Choosing the share of Sn replaced by Si for a target lattice parameter b in GeSn (Pmma)

For GeSn (Pmma), we search for the share of Sn replaced by Si that gives a lattice parameter b of 4.0891 Å, with a tolerance of 0.0100 Å. The calculations use GFN1-xTB in tblite. The settings we are able to run are 0, 25, 50 and 75 %, and no others.

The first run, at 50 %, gives 4.1649 Å. That is too high. One run does not tell us which way to go, so we make a second run at 25 %, which gives 4.2838 Å. The linear estimate from the last two runs is about 66 %. At 75 %, the nearest available setting, we get 4.0950 Å. That falls within the tolerance, so the search is finished.